# Screening crystals of space group P3m1 for a given mean nearest-neighbour distance

Which of 9 crystals of space group P3m1 has a mean nearest-neighbour distance of 2.16 Å, within 0.02 Å? The mean nearest-neighbour distance is calculated with PBEsol in the unnamed code, one candidate at a time. The table below gives the known mean atomic mass of each candidate.

```
candidate   mean atomic mass (u)
Si2C                       22.73
Ni3Cu3SeS5                 50.50
Pb6Te2Se3S                147.28
Ga2SbN                     68.80
TaCo2Cu                    90.59
TiTa3Al2C2                 83.59
TiWC                       81.24
AlGa2Sb2As                 80.81
AlRu                       64.03
```

To choose among the candidates, we use what earlier results show for crystals of space group P3m1: a higher mean atomic mass mostly comes with a larger mean nearest-neighbour distance.

The first candidate is TaCo2Cu, with a mean nearest-neighbour distance of 2.49 Å. Above the target. Next is Ni3Cu3SeS5, with a mean atomic mass of 50.50 u, which is lower. The calculation gives 2.20 Å. The result is too high. We move to a crystal with a lower mean atomic mass, Si2C (22.73 u), which gives 1.96 Å. No crystal was found. Over three runs, the results narrowed the expected mean atomic mass to the range from 22.73 u to 50.50 u, and the rule used for the search points to the same range. None of the remaining candidates has a mean atomic mass there. Ni3Cu3SeS5 came closest, with 2.20 Å.